### Finding a crystal with a given formation energy among crystals that contain lead

We have 12 crystals that contain lead. We look for one with a formation energy of -2.512 eV/atom, within 0.100 eV/atom. Each candidate is calculated separately with PBE, using Quantum ESPRESSO.

Start with what is known. Earlier calculations give the following mean nearest-neighbour distances for the candidates.

| candidate | mean nearest-neighbour distance (Å) |
|---|---|
| Pb4TeS3 (C2/m) | 3.04 |
| Ca2SnPb3Sb2 (P-4m2) | 3.42 |
| CaZrSnPbO6 (F-43m) | 2.23 |
| SrZr2PbO6 (Pmm2) | 2.16 |
| ZnPbSe2 (I4/mcm) | 2.71 |
| Ge2Sn3Pb (P3m1) | 2.76 |
| TiPbSO2 (P4/mmm) | 2.25 |
| ZnPb4Te3S2 (Cm) | 2.87 |
| BaPbSO5 (Cm) | 1.82 |
| K2Pb3P (R-3m) | 3.37 |
| Ca2PbH6 (P-3m1) | 2.36 |
| ZrHf4Pb5O15 (Cmm2) | 2.15 |

Earlier results for crystals that contain lead show that those with a larger mean nearest-neighbour distance mostly have a higher formation energy. We use this to choose the next candidate.

1. First we calculate K2Pb3P. This gives -0.120 eV/atom.
2. This is too high. So we pick a crystal with a smaller mean nearest-neighbour distance: TiPbSO2, with 2.25 Å. It gives -1.727 eV/atom.
3. The result lies above the target. So we turn to ZrHf4Pb5O15, which has a smaller mean nearest-neighbour distance of 2.15 Å. Its value is -2.538 eV/atom.

So this is the crystal we wanted. The search took three runs.